### Finding the share of Ge replaced by Sn that gives SiGe3O8 (C2/m) a chosen lattice parameter a

At what share of Ge replaced by Sn does SiGe3O8 (C2/m) reach a lattice parameter a of 8.9189 Å, to within 0.0200 Å? Calculations with PBEsol in VASP 6.6.1 answer this. Only the settings 0, 33.3, 66.7 and 100 % are available for runs.

The search begins with a run at 33.3 %, giving 8.8445 Å. That falls short of the target. To find out which way to go, we add a run at 0 %, and it gives 8.7159 Å. Drawing a straight line through the last two results puts the target at roughly 53 %. We therefore run at 66.7 %, the closest setting available, and get 8.9115 Å. This meets the target of 8.9189 Å within the tolerance, so no further runs are needed.